Matching a required mean nearest-neighbour distance within a set of crystals that contain selenium

Among 10 crystals that contain selenium, a crystal with a mean nearest-neighbour distance of 2.6460 Å (tolerance 0.0200 Å) was sought. Each candidate was calculated in turn with PBE+D3(BJ) in GPAW 26.7.0.

The mean atomic mass of each candidate was already known and is listed below.

```
candidate       structure  mean atomic mass (u)
HfWMo2Se8            Pmm2                 98.83
Ti3Se4S2             P3m1                 58.18
Bi4AsSe4Br           C2/m                130.66
Sb5AsTe3Se3          P3m1                108.62
HfSn3Se5S3             Pm                 85.47
Ta3SeI7            P6_3mc                137.28
HfWSe4              P-6m2                113.04
Nb2Mo2Te3Se2S3         Pm                 84.55
HfTi4Se7S3           P3m1                 67.93
Ga2Cu2Se3S           P3m1                 66.94
```

Among crystals that contain selenium, earlier data showed mean atomic mass and mean nearest-neighbour distance mostly rising together: a higher mean atomic mass usually meant a larger mean nearest-neighbour distance. Candidates were picked accordingly.

Run one was done for Ti3Se4S2 and gave 2.4811 Å.

With the result too low, the search moved to a higher mean atomic mass: Nb2Mo2Te3Se2S3 (84.55 u), which gave 2.5097 Å.

To bring the value up, a higher mean atomic mass was needed. Sb5AsTe3Se3, at 108.62 u, was calculated and returned 2.8901 Å.

A linear estimate from the last two results placed the target near a mean atomic mass of 93.17 u. The closest remaining candidate, HfWMo2Se8 at 98.83 u, returned 2.5521 Å.

Result: no crystal found. The rule used for the search, together with the results obtained, indicated a mean atomic mass between 98.83 u and 108.62 u. None of the candidates not yet tried lay within those limits. The closest was HfWMo2Se8, at 2.5521 Å. In total, four runs were made.